## Searching crystals of space group P6/mmm for a target volume per atom

The question here is which of 9 crystals of space group P6/mmm has a volume per atom of 10.96 Å³, within 0.80 Å³. We calculate the volume per atom one candidate at a time, with PBE in VASP 6.6.1. The following table gives the mean atomic mass of each candidate, known before the search starts.

<table>
<tr><th>candidate</th><th>mean atomic mass (u)</th></tr>
<tr><td>TiAl6</td><td>29.97</td></tr>
<tr><td>RhB3</td><td>33.84</td></tr>
<tr><td>Sn3C2</td><td>76.03</td></tr>
<tr><td>Lu3Pb3As2</td><td>162.04</td></tr>
<tr><td>Hf2F</td><td>125.33</td></tr>
<tr><td>BaCd3Sn2</td><td>118.66</td></tr>
<tr><td>AlH3</td><td>7.50</td></tr>
<tr><td>Ge5F</td><td>63.69</td></tr>
<tr><td>Ta2AlN2</td><td>83.38</td></tr>
</table>

Previous results for crystals of space group P6/mmm show volume per atom mostly increasing with mean atomic mass, so the candidates are chosen with that in mind.

1. Our first calculation is for Ge5F, with a result of 17.33 Å³.
2. Too high, so we pick a candidate with a lower mean atomic mass. TiAl6 has 29.97 u and gives 20.95 Å³.
3. For TiAl6, the value went the wrong way despite the rule of thumb. The mean atomic mass does not tell the whole story. We need to come down, so we try AlH3, whose mean atomic mass of 7.50 u is lower. The calculation gives 10.71 Å³.

Since the value is within the tolerance, this is the crystal the search was meant to find.